## Finding the pressure that gives Ca2ZrSnO6 (P4/mmm) the wanted volume per atom

To find the pressure that brings the volume per atom of Ca2ZrSnO6 (P4/mmm) to 13.310 Å³, within a tolerance of 0.040 Å³, a sequence of PBE calculations was run with GPAW. Calculations are available only at 0, 2.5, 5, 7.5 and 10 GPa, so the answer has to be drawn from these settings.

At 0 GPa, the initial calculation yields 13.710 Å³.

The result so far was too high, and since pressure lowers the volume per atom, the next run used 2.5 GPa, which gave 13.496 Å³.

On a linear estimate the target lies at about 4.7 GPa, and at 5 GPa, the nearest setting available, one obtains 13.298 Å³.

Since this meets the target of 13.310 Å³ within the tolerance, the search ended here, having required three runs in all.